At which biaxial strain in the (001) plane does the density of AlCoAgAs (Pm) reach 7.20 g/cm³ within 0.01 g/cm³? Determined by calculations with PBE in CP2K. Only the settings -2.25, -1.5, -0.75 and 0 % are available for runs.

The first run, at 0 %, gives 7.10 g/cm³. Current value: too low. Because stretching a crystal usually lowers its density, the search moves to -0.75 % and obtains 7.15 g/cm³. By a straight line through the last two runs, the target lies at about -1.50 %. Run at -1.5 %, the nearest available: 7.20 g/cm³. The search is complete after three runs, as this result lies within tolerance.

All runs, in the order made:

| strain (%) | density (g/cm³) |
|---|---|
| 0 | 7.10 |
| -0.75 | 7.15 |
| -1.5 | 7.20 |